The task is to find the pressure that brings the lattice parameter a of CuBr (zinc blende) to 5.670 Å within 0.003 Å. I use SevenNet-0 in SevenNet 0.13.0 for each run. Only the following settings can be computed: 0, 0.5, 1, 1.5 and 2 GPa.

My first calculation is at 0 GPa, and the result is 5.698 Å. 0.5 GPa is the next setting I try, because the value is too high and pressure usually shortens the lattice parameters. It yields 5.680 Å.

A straight line through the last two runs reaches the target at about 0.78 GPa. The nearest available setting is 1 GPa, which gives 5.663 Å. The results for 0.5 GPa and 1 GPa lie on either side of the target of 5.670 Å, and there is no setting between them. Neither is within the tolerance. The closer one is 1 GPa, with 5.663 Å. By linear interpolation the target corresponds to about 0.79 GPa.